## Which of the crystals that contain lithium reaches a target refractive index

Calculations with r2SCAN, run in the unnamed plane-wave code, are made one candidate at a time to find which of 9 crystals that contain lithium reaches a refractive index of 1.937, within 0.050. Below, the band gap of each candidate is given as found in earlier calculations.

\begin{tabular}{lrr}
\hline
candidate & structure & band gap (eV) \\
\hline
Li2CO3 & C2/m & 5.29 \\
LiTaO2 & P6\_3/mmc & 2.13 \\
LiGaS2 & I-42d & 3.63 \\
LiF & rock salt & 10.33 \\
Li2MgZrO4 & I-4m2 & 3.68 \\
LiI & rock salt & 5.01 \\
LiNbO2 & P6\_3/mmc & 1.84 \\
LiBr & rock salt & 5.87 \\
LiCl & rock salt & 7.29 \\
\hline
\end{tabular}

Among crystals that contain lithium, a larger band gap mostly goes with a lower refractive index, according to earlier results. The search uses this to choose the next candidate.

First in line is LiCl, with a calculated value of 1.682.

Since the value is too low, we turn to LiBr, with a smaller band gap of 5.87 eV. The result is 1.793.

A linear estimate based on the last two results points to a band gap of about 4.03 eV, and Li2MgZrO4, the nearest remaining candidate at 3.68 eV, yields 1.928.

With this result, the search has found its crystal after three runs.